# The band gap of crystals of space group Pm compared with a target value

A crystal with a band gap of 3.771 eV, to within 0.100 eV, is to be found among 10 crystals of space group Pm. Each candidate is calculated in turn with r2SCAN in VASP. All calculations were performed on structures previously relaxed with LDA.

Known values of the mean atomic mass for the candidates are given in the following table.

```
candidate      mean atomic mass (u)
Al2InBSb4                      83.3
Fe2CoNiB4                      34.1
ZrHfTa2Si4                     93.0
Cu4AgAuSn4                    103.4
Na2TeH2O                       31.9
Al2In8SbAs3P6                  75.2
Zr3TaSi4                       70.9
ZrHfNi2Si4                     62.4
Na2H2SO                        16.0
Mg3Zn4CdS8                     44.0
```

The choice was guided by earlier results for crystals of space group Pm, in which the band gap is mostly smaller where the mean atomic mass is higher. First, ZrHfNi2Si4 is calculated, giving a band gap of 0.000 eV. Since the value is too low, a candidate with a lower mean atomic mass is chosen. Na2H2SO (16.0 u) gives 3.771 eV. The target 3.771 eV is thereby met, so this crystal was taken as the one looked for.